The question is at which strain along [111] under uniaxial stress the volume per atom of Si (diamond) equals 19.978 Å³, to within 0.030 Å³. It is answered by modified Tersoff calculations carried out in LAMMPS. Runs are available only at the following settings: -3, -2, -1 and 0 %.

The initial calculation at -3 % yields 19.685 Å³. The current result is too low. It is known that stretching a crystal usually gives it more volume. Accordingly, -2 % is chosen next. Result: 19.803 Å³. The change was in the right direction but too small. Continuing to 0 % gives 20.052 Å³. A straight line through the two most recent results crosses the target at approximately -0.6 %. Calculated at -1 %: 19.926 Å³. No available setting meets the tolerance. The target of 19.978 Å³ falls between the results for -1 % and 0 %, which are adjacent settings. Closest result: 19.926 Å³, with -1 %. A straight line between the two results gives the target at approximately -0.6 %.